The task is to find which of 15 crystals that contain titanium has a formation energy of -0.453 eV/atom, within 0.100 eV/atom. Single-candidate runs with PBE in Quantum ESPRESSO 7.5 are used. The volume per atom of each candidate, known from earlier calculations, is listed below.

| candidate | structure | volume per atom (Å³) |
|---|---|---|
| TiNbCN | R3m | 10.50 |
| TiSi5C6 | P3m1 | 10.92 |
| TiMoSi2 | Pmn2_1 | 14.58 |
| La4Hf3TiO14 | R-3m | 14.11 |
| Hf2Ti2CN3 | R-3m | 10.92 |
| ZrTiN | Cmmm | 14.27 |
| TiNiSi | Pnma | 13.22 |
| TiVO4 | P2_1/c | 10.32 |
| Ti4CN3 | Cmmm | 9.72 |
| TiGe2 | Fddd | 16.16 |
| Zr2Ti3W3Si8 | Pmm2 | 15.80 |
| Ti5CN4 | Immm | 9.69 |
| TiCdSeC | Pmm2 | 20.14 |
| Sr2ZrTiO6 | P4mm | 13.48 |
| MgTi2ZnO6 | R3 | 10.57 |

For crystals that contain titanium, earlier results indicate that the formation energy is mostly higher when the volume per atom is larger. This is used to select candidates. Run 1: Hf2Ti2CN3, formation energy -1.530 eV/atom. Below target, so the next choice is La4Hf3TiO14, with a larger volume per atom of 14.11 Å³. It yields -3.506 eV/atom. With La4Hf3TiO14, the result moved away from the target instead of toward it. The volume per atom alone does not decide, and the search is continued. Since the result falls short of the target, the search turns to TiCdSeC, whose volume per atom is larger, at 20.14 Å³. Its result is -0.101 eV/atom. This is too high, so a crystal with a smaller volume per atom is next: TiGe2, with a volume per atom of 16.16 Å³. It gives -0.423 eV/atom. This is within the tolerance of the target, so this crystal is the one sought.